Tuning the pressure to reach a chosen lattice parameter a in TiAlMoC (P-3m1)

Take TiAlMoC (P-3m1). We change its pressure until the lattice parameter a is 3.0100 Å, within 0.0020 Å. The calculations are r2SCAN, done in the unnamed plane-wave code. There are runs at 0, 2, 4 and 6 GPa. Those are the only settings we can use.

First try: 6 GPa. That gives 2.9987 Å. Right now we are too low. From physics, pressure usually shortens the lattice parameters. So the next run should use 2 GPa. That run gives 3.0221 Å.

The last two runs define a straight line. That line reaches the target around 4.1 GPa. So we go to 4 GPa, which gives 3.0100 Å. This is close enough to 3.0100 Å. We are done, after three runs.